# Search among crystals of space group P3m1 that contain sulfur for a target band gap

The aim is to identify which of 14 crystals of space group P3m1 that contain sulfur has a band gap of 1.5 eV within 0.1 eV. Candidates are calculated one after another with LDA (VWN) in FLEUR. These calculations were performed on structures that had already been relaxed at the PBEsol level.

The candidates are listed below together with their mean atomic mass, which is known beforehand.

```
candidate  mean atomic mass (u)
CdHgS2                       94
Mg2HgS3                      58
CdHg3TeS3                   117
Mg6SeS5                      32
MgZn5S6                      45
MgHg2SeS2                    95
ZnBeS2                       35
Zn3Se2S                      64
Hg2TeS                      140
Cd6SeS5                      76
HgPtS2                      115
Zn6SeS5                      53
Cd3Se2S                      88
Hg6SeS5                     120
```

Candidates are selected using a trend found in earlier results for crystals of space group P3m1 that contain sulfur: those with a higher mean atomic mass mostly have a smaller band gap. A first calculation is made for ZnBeS2, yielding 2.9 eV. This result is above the target, so a crystal with a higher mean atomic mass is taken next: Cd3Se2S, whose mean atomic mass is 88 u. It gives 0.4 eV. Drawing a straight line through the last two points, the target should sit near a mean atomic mass of 65 u. Zn3Se2S is nearest among those left, with 64 u, and comes out at 1.2 eV. A linear estimate from the last two results places the target near a mean atomic mass of 55 u. The closest remaining candidate is Zn6SeS5, at 53 u, which yields 1.5 eV. The target is thereby met within the tolerance, and this crystal is taken as the one looked for.